Here 11 crystals that contain lead are checked one at a time for a minimum direct gap of 0.66 eV, to within 0.09 eV, using PBE in GPAW.

We have the formation energy for all candidates from earlier calculations. They are listed here.

```
candidate      structure  formation energy (eV/atom)
ZrSnPb2O6           I4/m                      -1.936
Zn2PbSeS2           P3m1                      -0.610
SnPbBi2O6            R-3                      -1.243
PbZrO3              Amm2                      -2.483
Zn5PbS6             P3m1                      -0.712
BaZrSnPbO6         F-43m                      -2.335
CsPbIF2             Pmmm                      -2.039
PbICl       half-Heusler                      -0.900
Pb5Te4Se            C2/m                      -0.428
Pb5TeS4             C2/m                      -0.499
BaTi2PbO6           Amm2                      -2.671
```

Among crystals that contain lead, a higher formation energy has mostly gone with a smaller minimum direct gap in earlier results. That guides the choice here.

For Zn2PbSeS2, the first candidate, the calculation gives 0.90 eV. The result is too high. We move to Pb5Te4Se, whose formation energy is higher at -0.428 eV/atom, and get 0.71 eV. This is the crystal we were looking for, so the search stops here.